I searched 13 crystals of four elements for an electronic permittivity of 3.1, with a tolerance of 0.2, calculating one candidate at a time with PBEsol in the unnamed code.

Earlier calculations give the band gap of each candidate, listed in the table below.

```
candidate	structure	band gap (eV)
BaCaSO	Cmcm	2.0
CuCSN	R3m	2.1
Sr2ScBiO6	R-3	2.2
CsRbBrCl	P4mm	4.4
Sc2AlGaO6	P-6m2	3.2
NaMg2AlTe4	I-42m	2.2
Bi2IBrO2	Pmn2_1	2.1
Sc2GaIn2N5	R-3m	1.6
TaNbAg2O6	R-3	1.4
RbKAl2H8	Cmmm	2.2
BaSrZr2O6	Imm2	3.5
CdSbS2Br	C2/m	1.6
ScGaIn2O6	P-6m2	1.9
```

Earlier results for crystals of four elements suggest that the electronic permittivity is mostly lower when the band gap is larger. That guided my choice.

The first candidate is Sr2ScBiO6, and its electronic permittivity comes out as 4.9. Since the value is too high, the next choice is Sc2AlGaO6, whose band gap is larger at 3.2 eV. The result is 4.3. This is too high, so a crystal with a larger band gap is next: BaSrZr2O6, with 3.5 eV. It gives 4.8. That result for BaSrZr2O6 goes against the trend, so the band gap alone doesn't decide it. I continued from this point. With the value too high, the next candidate is CsRbBrCl, with a larger band gap (4.4 eV). It yields 3.0. So this is the crystal I was looking for.